The exercise asked at which biaxial strain in the (001) plane the volume per atom of GaInP2 (P-4m2) reached 24.39 Å³, within 0.02 Å³. Calculations with GFN1-xTB in tblite 0.8.0 were used to answer it. Only 0, +0.8, +1.6 and +2.4 % were open to calculation, so the answer had to be chosen from among these values.

A first run was made at 0 %. It gave 24.06 Å³.

The result so far was too low. Since stretching a crystal usually gives it more volume, the next run used +1.6 %, which gave 24.39 Å³.

The result was close enough to 24.39 Å³, within the tolerance, and the search stopped here.